Target band gap of SnS2 (single layer): scan over biaxial strain in its plane

The question was at which biaxial strain in its plane the band gap of SnS2 (single layer) would come to 1.53 eV, with a tolerance of 0.01 eV. Calculations with LDA in CP2K 2026.2 were used to answer it. The available settings were -2.4, -1.2, 0, +1.2 and +2.4 %, and no runs were made at other values.

The search began with a run at 0 % and a result of 1.50 eV. The value was below the target. Since a single run gave no direction, we tried +2.4 % next, which gave 1.56 eV.

A straight line through the last two runs reached the target at about +1.2 %. The nearest available setting was +1.2 %, which gave 1.53 eV. That result was close enough to 1.53 eV, so the search stopped after three runs.